Calculations with PET-OMAD-S+D3(BJ) in UPET 0.3.1 determine the volume per atom of 14 crystals that contain arsenic, one at a time, until one comes to 11.4 Å³, within 0.5 Å³.

For each candidate, the mean atomic mass is known in advance:

```
candidate,mean atomic mass (u)
Ga4In4As3P5 (Amm2),69.86
B4As3N (P-43m),35.25
Al2GaSb2As (Imm2),73.69
FeAs2 (Pnnm),68.56
Ga5As4P (R3m),67.93
GaAlAs2 (P3m1),61.64
Al2SbAs (Ima2),62.66
B5SbAs2P2 (I-4m2),38.76
Al3In2As4P (Imm2),64.12
Al3InSb3As (R3m),79.50
Al3AsP2 (P3m1),36.30
Al2BSb2As (I-4m2),63.87
Ga4As2PN (Aem2),59.21
Al4As3P (Amm2),45.46
```

Earlier data on crystals that contain arsenic show that the volume per atom is mostly larger where the mean atomic mass is higher. This holds for crystals that contain arsenic and directs the search. First, Al3AsP2 is calculated: 20.7 Å³. This is too high, so a crystal with a lower mean atomic mass is next: B4As3N, at 35.25 u. It gives 11.2 Å³. This crystal meets the target of 11.4 Å³, so the search stops here.